### Controlling the mean nearest-neighbour distance of BaSrTi2O6 (Pm) through the biaxial strain in the (001) plane

Which biaxial strain in the (001) plane brings the mean nearest-neighbour distance of BaSrTi2O6 (Pm) to 2.080 Å, within 0.001 Å, was established by successive PBE calculations with VASP. Only the settings -1.2, 0, +1.2 and +2.4 % can be examined, as the runs are restricted to these values.

The first calculation, at 0 %, gives 2.060 Å. Because stretching a crystal usually moves its atoms apart, a result that is too low points to the side of the range where +1.2 % lies, and the run at that setting gave 2.066 Å. A further step in the same direction, to +2.4 %, yields 2.079 Å. This lies within the tolerance, and the search ended there.